### Tuning the ionisation energy of Si (P6_3/mmc) by thickness of a hydrogen-capped film with (10-11) faces

Using GPAW with local orbitals with LDA, runs at several values of the thickness of a hydrogen-capped film with (10-11) faces are made until the ionisation energy of Si (P6_3/mmc) is within 0.030 eV of 4.535 eV. The structures used here come from an earlier relaxation with HSE06. Runs are available only at the following settings: 4.4, 7.3, 10.3 and 13.2 Å.

Starting at 7.3 Å, the calculation gives 4.769 eV.

Since the result lies above the target and one run says nothing about the trend, a second run is made at 4.4 Å. It yields 5.112 eV.

That moved away from the target. The next run therefore goes to the other side, to 10.3 Å, and gives 4.611 eV.

That moved in the right direction, though not far enough. The next run, at 13.2 Å, gives 4.522 eV.

This result is close enough to the target of 4.535 eV, and the search stops after four runs.